# Which of the crystals that contain gallium has the wanted elastic constant C12?

The task is to find which of 14 crystals that contain gallium has an elastic constant C12 of 113.27 GPa, within 5.00 GPa. For this, the elastic constant C12 of one candidate after another is calculated with SevenNet-0, using SevenNet 0.13.0.

For each candidate, the formation energy has been calculated before. The values are as follows.

\begin{tabular}{lrr}
\hline
candidate & structure & formation energy (eV/atom) \\
\hline
LuAl2GaO6 & R3 & -2.87 \\
GaIn4As2P3 & I-4m2 & -0.24 \\
AlGa2In2As5 & R3m & -0.31 \\
AlGa2PN2 & I-4m2 & -0.51 \\
Mg2Ti3GaO8 & R-3m & -2.69 \\
ZnGa4CdO8 & F-43m & -1.73 \\
K2GaCuCl6 & Fm-3m & -1.37 \\
AlGaIn2Se6 & P-6m2 & -0.50 \\
Ga2In3P5 & R3m & -0.27 \\
AlGa3O6 & R3 & -2.15 \\
ScAl4GaN6 & P3m1 & -1.30 \\
GaInBi2 & P4/mmm & 0.05 \\
Mg2GaPt & F-43m & -0.54 \\
MgGa2N2F2 & F-43m & -1.17 \\
\hline
\end{tabular}

From earlier results it is known that, for crystals that contain gallium, the elastic constant C12 is mostly lower when the formation energy is higher. This rule, which is limited to crystals that contain gallium, is followed here.

To begin with, the elastic constant C12 of Mg2GaPt is calculated. It is 94.90 GPa.

The value is too low. The next candidate is therefore MgGa2N2F2, whose formation energy of -1.17 eV/atom is lower, and 98.53 GPa is found for it.

This result is too low, so a crystal with a lower formation energy is chosen next: K2GaCuCl6, whose formation energy is -1.37 eV/atom. It gives 49.29 GPa.

The rule of thumb does not hold for K2GaCuCl6: its result has moved away from the target. Other factors besides formation energy must play a part, and the search is continued. A lower formation energy should bring the value up, so Mg2Ti3GaO8 is chosen, with -2.69 eV/atom. Its result is 116.40 GPa.

With this crystal the target is reached, so no further candidates need to be calculated.